At which biaxial strain in the (010) plane does the band gap of WSnO5 (Pmn2_1) come to 1.01 eV, within 0.01 eV? This is answered with calculations in VASP, using PBEsol. Calculations are available only at -4.5, -3, -1.5 and 0 %.

A first calculation at 0 % yields 0.75 eV.
The first run was made at a setting at one end of the range, and its value was too low, so only settings on one side remain. The next run therefore uses −3 %, which gives 0.95 eV.
A linear estimate from the last two runs puts the target near −3.9 %. The closest setting that can be used is −4.5 %. The run there gives 1.02 eV.
This value is close enough to 1.01 eV. The search ends after three runs.